Determination of the biaxial strain in the (0001) plane that sets the minimum direct gap of Al2SeS (P-6m2)

Calculations with PBEsol in ABINIT 10.8.3 determine which biaxial strain in the (0001) plane brings the minimum direct gap of Al2SeS (P-6m2) to 2.079 eV, within 0.020 eV. Before these calculations, all structures had been relaxed with PBE+D3(BJ). The settings at which a run can be performed are -1.6, -0.8, 0, +0.8 and +1.6 %, and no intermediate values are available.

Run 1 is made at 0 %. Result: 2.240 eV. The result exceeds the target, and one run gives no direction. The second run, at +1.6 %, yields 1.886 eV.

By a linear estimate through the last two points, the target lies at about +0.73 %. The next run uses +0.8 % and yields 2.079 eV. The value is within the tolerance. The search ends.